Search among crystals that contain gallium for a given effective electron mass

Goal: find which of 13 crystals that contain gallium has an effective electron mass of 0.155 mₑ, within 0.010 mₑ. The effective electron mass is calculated for one candidate at a time with r2SCAN in VASP. Each candidate and its band gap, computed earlier:

```
candidate   structure  band gap (eV)
GaAuS2          I-42d           0.34
Ga2HgS4          Aem2           1.44
AlGa3PN3           Cm           0.42
GaInAg2O4       P-3m1           0.82
Y3Sc2Ga3N8         Cm           1.83
AlGaInSb3          Cc           0.75
GaIn3N4            Pm           0.36
YScGa2N4           Cm           1.79
Ga2TeSeS           Cc           2.24
AlGaIn6Te8       Amm2           0.42
Ga6AsN5          P31m           1.40
AlGa5SbAs5         P2           0.83
ScGaIn2N4        C2/m           1.31
```

In crystals that contain gallium, band gap is a useful guide, since earlier results mostly pair a larger band gap with a larger effective electron mass. First candidate: Y3Sc2Ga3N8, with an effective electron mass of 0.627 mₑ. The value lies above the target. A smaller band gap is called for, and GaAuS2, at 0.34 eV, gives 0.077 mₑ. Since the value is too low, AlGaInSb3 is tried next for its larger band gap of 0.75 eV. It gives 0.046 mₑ. Contrary to the rule of thumb, AlGaInSb3 moved away from the target, so the band gap is not all that matters. The search continues. Since the value is too low, Ga6AsN5 is tried next for its larger band gap of 1.40 eV. It gives 0.146 mₑ. The search ends here, with this crystal as the answer.